# The film height of ZrSe3 (single layer) as a function of biaxial strain in its plane: search for the target value

For ZrSe3 (single layer), the biaxial strain in its plane giving a film height of 6.09 Å within 0.01 Å is located with PBEsol calculations in VASP. The settings available for runs are limited to -0.8, 0, +0.8 and +1.6 %.

Starting at 0 %, the result is 6.16 Å.

Since the result is too high and one run does not show the direction, +1.6 % is tried next. The result is 6.09 Å. With this, 6.09 Å is matched within the tolerance after two runs, and the search is closed.